This search varies the biaxial strain in the (0001) plane for ZnHgS2 (P3m1). The target is a mean nearest-neighbour distance of 2.396 Å, give or take 0.001 Å. The calculations use Stillinger-Weber in LAMMPS. Runs are possible only at -1.6, -0.8, 0, +0.8 and +1.6 %.

At 0 %, the first run yields 2.394 Å. So far the result is too low. Since stretching a crystal usually moves its atoms apart, the next run uses +1.6 %. The result is 2.404 Å. The target lies between the results at 0 % and +1.6 %. The next run is at +0.8 %, between the two. It gives 2.399 Å. Neither 0 % nor +0.8 % gives a result within the tolerance. Their results lie on either side of 2.396 Å. Of the two, 0 % comes closer, with 2.394 Å. A straight line through both results meets the target at about +0.32 %.